The question is which biaxial strain in the (001) plane gives In4Sb3I3 (P2/m) a volume per atom of 32.240 Å³, within a tolerance of 0.050 Å³. Each step is a calculation with WC, carried out in SIESTA 5.4.2. Runs are available at -2.25, -1.5, -0.75 and 0 % and at no other settings.

The first run, at -1.5 %, gives 32.571 Å³.

It is known that stretching a crystal usually gives it more volume. Since the value found so far is too high, the search shifts accordingly to -2.25 %, where the result is 32.239 Å³.

This is within the tolerance of the target value, so no further runs are needed.

To reach exactly 32.240 Å³, interpolation between the runs points to about -2.248 %.